Which strain along [001] under uniaxial stress gives HfTiV2N4 (Pmm2) a volume per atom of 9.57 Å³, within 0.01 Å³? We find out by calculation with PBEsol in VASP. Runs are available only at -1.6, -0.8, 0, +0.8 and +1.6 %.

The starting point is 0 %. There the value is 9.49 Å³. At this point the value is too low. A known fact helps here: stretching a crystal usually gives it more volume. It points the search toward +1.6 %. The value for +1.6 % is 9.57 Å³. This meets the target within the tolerance. The search took two runs.